**Finding the biaxial strain in the (0001) plane that gives Sc2AlGaO6 (R3) a chosen strain normal to the plane**

The task is to find the biaxial strain in the (0001) plane at which Sc2AlGaO6 (R3) has a strain normal to the plane of -1.3 %. A result within 0.2 % counts. We use PBEsol in VASP. Keep in mind that we cannot pick any setting we like. Runs exist for -3, -1.5, +1.5 and +3 % and nothing else.

Run one, at -3 %, gives 2.6 %.

We are too high at the moment. Recall that a crystal that is stretched in a plane usually gets thinner across it. This points us to -1.5 %, which gives 1.2 %.

A linear estimate from the last two runs puts the target near +1.2 %. We take the closest setting we have, +1.5 %. The result is -1.2 %.

The result lies within the tolerance. The search is over after three runs.